Which of 11 crystals that contain gallium has a minimum direct gap of 1.6 eV, within 0.1 eV? The minimum direct gap is calculated with LDA in FLEUR, one candidate at a time. The structures used were those relaxed previously with PBEsol, a separate method.

The mean atomic mass is already known for each candidate and is listed below.

| candidate | structure | mean atomic mass (u) |
|---|---|---|
| Ba2TaGaO6 | P4/mmm | 62 |
| BaGaSnH | P3m1 | 82 |
| Ga3As2P | P3m1 | 65 |
| GaInO3 | R32 | 47 |
| YGa2InO6 | P-3m1 | 44 |
| Sc2GaN3 | I4/mmm | 34 |
| AlGaBP3 | P3m1 | 33 |
| Al2GaSb2P | Imm2 | 66 |
| SrLi3GaTe4 | P-43m | 77 |
| Ga2S3 | R-3c | 47 |
| ScAl2GaN4 | Cm | 28 |

Among crystals that contain gallium, a higher mean atomic mass has in earlier results mostly gone with a smaller minimum direct gap. The search makes use of this.

First, YGa2InO6 is calculated, giving 2.2 eV. Since the result is too high, Ba2TaGaO6 is chosen next for its higher mean atomic mass of 62 u. The result is 1.6 eV. The crystal therefore meets the requirement, and the search stops after two runs.